We search 14 crystals of space group P6_3/mmc for a crystal with a density of 3.88 g/cm³, accepting deviations up to 0.40 g/cm³. Each candidate is calculated separately with PET-OMat-S in UPET 0.3.1. The following table lists the mean atomic mass of each candidate, which is already known.

```json
[
  {"candidate": "VMoN2", "mean atomic mass (u)": 43.73},
  {"candidate": "Sc3Al", "mean atomic mass (u)": 40.46},
  {"candidate": "WN2", "mean atomic mass (u)": 70.62},
  {"candidate": "Hf2InC", "mean atomic mass (u)": 120.95},
  {"candidate": "CePdAs", "mean atomic mass (u)": 107.15},
  {"candidate": "TiAs", "mean atomic mass (u)": 61.39},
  {"candidate": "Rh3W", "mean atomic mass (u)": 123.14},
  {"candidate": "SrZrO3", "mean atomic mass (u)": 45.37},
  {"candidate": "SiGe", "mean atomic mass (u)": 50.36},
  {"candidate": "Ti2CdC", "mean atomic mass (u)": 55.04},
  {"candidate": "Co3Ni", "mean atomic mass (u)": 58.87},
  {"candidate": "ScTaC2", "mean atomic mass (u)": 62.48},
  {"candidate": "La2Pb", "mean atomic mass (u)": 161.67},
  {"candidate": "TiO2", "mean atomic mass (u)": 26.62}
]
```

For crystals of space group P6_3/mmc, earlier results indicate that a higher mean atomic mass mostly comes with a higher density, so the next candidate is picked accordingly.

For ScTaC2, with which the search opens, the result is 8.77 g/cm³. To bring the value down toward the target, a crystal with a lower mean atomic mass is chosen next: TiO2, at 26.62 u, which gives 1.78 g/cm³. The straight line through the last two results hits the target near 37.39 u in mean atomic mass. Of the crystals left, Sc3Al is nearest, with 40.46 u. It comes out at 3.08 g/cm³. By a straight line through the last two results, the target lies near a mean atomic mass of 48.98 u. SiGe comes closest among the rest (50.36 u) and gives 3.81 g/cm³. The crystal therefore matches the target within the tolerance and is the one the search was looking for.